Finding the pressure that gives Ga (Cmce) a chosen volume per atom

The aim is to find the pressure for which Ga (Cmce) has a volume per atom of 17.916 Å³, with a tolerance of 0.200 Å³. Each run is a calculation with PBEsol in the unnamed code. Results can be looked up for the settings 0, 5, 10 and 20 GPa, but not for any intermediate setting.

A first calculation at 0 GPa yields 19.061 Å³. We know that pressure lowers the volume per atom. With the value too high, the next run uses 5 GPa and gives 17.786 Å³. The result lies within the tolerance, and no further runs are needed. Between the runs, the value should pass exactly 17.916 Å³ at about 4.49 GPa, judging by interpolation.